Question: which of 11 films that contain phosphorus has an ionisation energy of 5.345 eV, within 0.040 eV? The ionisation energy is calculated for one candidate at a time, with PBE in CP2K 2026.2. The crystal structures were relaxed beforehand with r2SCAN.

The table below gives the band gap of the candidates as found in earlier calculations.

```
candidate         crystal structure                    film  band gap (eV)
Al3AsPN(11-20)                 P3m1                   5.5 Å           0.67
Al7As5P2(110)                     –  14 Å, P at the surface           0.87
Ag3PS4(100)                  Pmn2_1                   7.5 Å           2.04
OsP2(010)                      Pnnm                   5.9 Å           0.20
Ga4SbAsP2(11-20)                R3m                  10.2 Å           0.67
LuPO4(110)                 I4_1/amd                   4.8 Å           4.29
Al2BAsP2(100)                  Imm2                   5.5 Å           0.24
GaIn4P5(11-20)                  R3m                   4.1 Å           1.90
AlP(10-10)                 wurtzite                  16.7 Å           1.89
In2AsP(11-20)                   R3m                   6.3 Å           0.61
Sr3P4(010)                     Fdd2                   4.3 Å           1.36
```

Among films that contain phosphorus, a larger band gap mostly goes with a higher ionisation energy, according to earlier results. The choice follows this.

1. Starting with In2AsP(11-20), the ionisation energy comes out at 5.121 eV.
2. The result lies below the target. The next candidate therefore has a larger band gap: Al7As5P2(110), at 0.87 eV, which gives 5.435 eV.
3. Since the value is too high, a crystal with a smaller band gap is chosen next. This is Al3AsPN(11-20), with 0.67 eV, and it gives 5.306 eV.

That matches. Search done after three runs.